Target: a band gap of 4.804 eV for MgCdHF3 (Cmcm), within 0.020 eV. The pressure is varied, and each run is calculated with PBE in FLEUR MaX-R8.1. Structural relaxation preceded these calculations and was done with PBEsol. Only the settings 0, 3, 6, 9 and 12 GPa are accessible to the calculations.

At 0 GPa, the first run yields 4.312 eV.

With the value of the first run too low at the extreme setting, the search can proceed in one direction only. It continues with 6 GPa, giving 4.616 eV.

By linear estimate from the last two runs, the target lies at about 9.7 GPa. The run at 9 GPa, the nearest setting available, gives 4.737 eV.

A straight line through the last two runs reaches the target at about 10.7 GPa. The nearest available setting, 12 GPa, gives 4.842 eV.

No available setting reaches the target of 4.804 eV within tolerance. The results for the neighbouring settings 9 GPa and 12 GPa bracket it, but neither is close enough. The closest is 12 GPa, with 4.842 eV, and a straight line between the two results reaches the target at about 10.9 GPa.

All runs so far, in chronological order:

| pressure (GPa) | band gap (eV) |
|---|---|
| 0 | 4.312 |
| 6 | 4.616 |
| 9 | 4.737 |
| 12 | 4.842 |